The aim was to identify, among 12 crystals that contain copper, a crystal whose longitudinal speed of sound is 5.72 km/s to within 0.10 km/s, with each candidate calculated in turn by AM05 in SIESTA 5.4.2. From earlier calculations, the volume per atom is available for all candidates. These values are listed below.

```
candidate     structure  volume per atom (Å³)
InCuO2             R-3m                13.927
AlIn2Cu3O6         C2/m                12.592
SrCu2S2          I4/mmm                17.376
HfCu          CsCl type                16.163
CuAgBr2           P-4m2                26.127
NbCu3S4           P-43m                20.510
InCu2Sb           P-6m2                18.622
NbCu3Te4          P-43m                26.153
GaCuO2             R-3m                11.020
CuBr        zinc blende                22.655
Cu3Ag        Cu3Au type                12.692
Cu3AgO2            R-3m                13.751
```

For crystals that contain copper, earlier results indicate that the longitudinal speed of sound is mostly lower where the volume per atom is larger. We use this to guide the choice.

1. Calculated first, HfCu has a longitudinal speed of sound of 4.03 km/s.
2. The value lies below the target, and the next candidate, GaCuO2, has a smaller volume per atom of 11.020 Å³. It yields 6.23 km/s.
3. On a linear estimate from the two most recent results, the target corresponds to a volume per atom near 12.212 Å³. The closest remaining candidate is AlIn2Cu3O6, at 12.592 Å³. Its result is 5.71 km/s.

This crystal is therefore the one that was looked for, and the search ends after three runs.